Searching crystals of space group P-42m for a target band gap

Which of 12 crystals of space group P-42m has a band gap of 0.478 eV, within 0.060 eV? Candidates are calculated one at a time with PBE using CP2K 2026.2. Each candidate has a known volume per atom from previous calculations. The table shows these values.

```
candidate,volume per atom (Å³)
Sc2GaInN4,14.303
Ga4SbAs2P,24.724
Zr3HfSe8,24.256
AlGaB2P4,16.007
ZrHf2TiS8,20.075
YAlGa2N4,13.101
CdPtPb,24.429
MgCd5As4,26.965
ScAl2GaN4,11.907
AlGa2SbN4,13.344
YAl2InN4,13.716
Al4Sb2AsP,26.077
```

Candidates are chosen with one trend in mind. In earlier results for crystals of space group P-42m, those with a larger volume per atom mostly show a smaller band gap.

The first crystal tried is ZrHf2TiS8, with a band gap of 0.643 eV. The result is above the target. The next candidate should have a larger volume per atom. That is Zr3HfSe8, at 24.256 Å³, which gives 0.465 eV. This crystal reaches 0.478 eV within the tolerance. The search stops here.